Exercise: at which share of As replaced by Sb does the maximum zone-centre vibration frequency of AlIn3As4 (P-43m) reach 314.31 cm⁻¹, within 2.00 cm⁻¹? We answer this with calculations using PBEsol in VASP 6.6.1. A calculation is possible at 0, 25, 50, 75 and 100 %, but at no other setting.

We start at 75 %. The result is 303.55 cm⁻¹. The value is below the target. We do not yet know the direction. A second run at 25 % gives 314.27 cm⁻¹. This meets the target of 314.31 cm⁻¹ within the tolerance. The search took two runs.